Worked example: the thickness of a film with (010) faces at which MgZnCdO3 (Cm) reaches a given band gap

The task is to find the thickness of a film with (010) faces at which MgZnCdO3 (Cm) has a band gap of 1.45 eV, within 0.01 eV. Each trial is a PBE calculation in CP2K. The crystal structures had been relaxed beforehand with PBEsol. The calculations can be carried out only at the following settings: 5, 6.6, 8.3 and 10 Å.

Starting at 8.3 Å, the result is 1.33 eV. This is too low, and a single run cannot tell us which way to go, so a second run is made at 6.6 Å. It gives 1.45 eV. This meets the target of 1.45 eV within the tolerance, and the search ends after two runs.